**The in-plane stress of Cs4TaBiCl12 (R-3m) as a function of biaxial strain in the (0001) plane: locating a target value**

We look for the biaxial strain in the (0001) plane that brings the in-plane stress of Cs4TaBiCl12 (R-3m) to −0.132 GPa, allowing a tolerance of 0.010 GPa. The calculations use PBE in VASP. Since calculations could be done at -1, -0.5, +0.5 and +1 % only, the question must be answered among these values.

At +0.5 %, the starting point, the result is 0.057 GPa.

With the value too high, the relevant fact is that more stretching needs more tensile stress. Accordingly the next run uses −0.5 %, giving −0.061 GPa.

From a straight line through the two latest points, the target should lie at roughly −1.10 %. A run at −1 %, the nearest setting to this, yields −0.127 GPa.

Since this is within the tolerance of the target value, the search is complete after three runs.